We are looking among 8 crystals of space group R-3m that contain nitrogen for one with a Debye temperature of 612.75 K, to within 20.00 K. Each candidate is calculated separately with PET-MAD-S 1.6 in UPET 0.3.1. The candidates and their known mean atomic mass are listed in the table below.

```json
[
  {"candidate": "Sc4AlN5", "mean atomic mass (u)": 28},
  {"candidate": "Sc4InN5", "mean atomic mass (u)": 36},
  {"candidate": "ScTiN2", "mean atomic mass (u)": 30},
  {"candidate": "Zr7C3N4", "mean atomic mass (u)": 52},
  {"candidate": "YGaN2", "mean atomic mass (u)": 47},
  {"candidate": "Sc4GaN5", "mean atomic mass (u)": 32},
  {"candidate": "Al2Ga5N7", "mean atomic mass (u)": 36},
  {"candidate": "MgSn3C4N8", "mean atomic mass (u)": 34}
]
```

A useful guide for crystals of space group R-3m that contain nitrogen: in earlier results, a higher mean atomic mass mostly came with a lower Debye temperature. We choose candidates with this in mind.

1. For MgSn3C4N8, the first candidate, the Debye temperature is 337.28 K.
2. That is too low, so next we take a crystal with a lower mean atomic mass: Sc4AlN5, whose mean atomic mass is 28 u. It gives 920.83 K.
3. That is too high, so next we take a crystal with a higher mean atomic mass: Sc4GaN5, whose mean atomic mass is 32 u. It gives 789.65 K.

This search ended without a match. Going by the results so far and the rule that guided the search, the crystal we want should have a mean atomic mass between 32 u and 34 u, but none of the candidates we have not yet tried falls in that range. The closest we came was Sc4GaN5, at 789.65 K.